**Effect of biaxial strain in the (0001) plane on the minimum direct gap of Sc2AlGaO6 (R3), with a target value in view**

The aim is to find the biaxial strain in the (0001) plane at which Sc2AlGaO6 (R3) has a minimum direct gap of 4.20 eV, to within 0.04 eV. I use PBE in VASP 6.6.1. The settings I can compute are limited to -1.2, 0, +1.2 and +2.4 %.

The first run, at 0 %, gives 4.50 eV.

This is too high. A single run does not tell me the direction, so I add a run at +1.2 % and get 4.23 eV.

It matches the target of 4.20 eV within the tolerance. Search complete.